Our task is to find a crystal. It should have an ionisation energy of 6.10 eV, within 0.10 eV. The candidates are 12 films that contain oxygen, and we calculate them one by one with PBE in the unnamed code. Before we start, let us look at what is known. Earlier calculations provide the mean nearest-neighbour distance of each candidate. The table lists them.

```
candidate        crystal structure    film  mean nearest-neighbour distance (Å)
Ni2O3(0001)                   R-3c   8.8 Å                               1.8691
TaVO5(010)                  P2_1/m   5.6 Å                               1.7674
LaClO(101)                  P4/nmm  14.2 Å                               2.5726
CO2(001)                  P4_12_12   7.1 Å                               1.3240
Ta2O5(100)                    Cmmm   9.7 Å                               1.9272
ScInCdO4(11-20)                R3m   5.2 Å                               2.0571
NaNbO3(10-11)                  R-3  17.9 Å                               1.9803
Ga2O3(11-20)                   R-3   5.1 Å                               1.8551
LiNbO3(10-11)                  R-3   8.7 Å                               1.8893
ScAlO3(11-20)                  R3c  10.2 Å                               1.8980
InCuO2(11-20)                  R3m   7.0 Å                               1.9708
CaTiTeO2(11-20)               P3m1   7.3 Å                               2.1063
```

The mean nearest-neighbour distance is a good guide here. For films that contain oxygen, earlier results show that a larger mean nearest-neighbour distance mostly means a lower ionisation energy. We choose candidates with this in mind.

The search starts at InCuO2(11-20). There the ionisation energy is 4.62 eV. The value lies below the target. The next candidate should have a smaller mean nearest-neighbour distance. Ga2O3(11-20) has 1.8551 Å, and it gives 7.16 eV. A linear estimate from the last two results places the target near a mean nearest-neighbour distance of 1.9034 Å. The closest remaining candidate is ScAlO3(11-20), at 1.8980 Å, giving 6.67 eV. The result is above what we want. We turn to Ta2O5(100), which has a larger mean nearest-neighbour distance of 1.9272 Å. Its calculation gives 6.13 eV. This is the crystal we were looking for. The search stops here.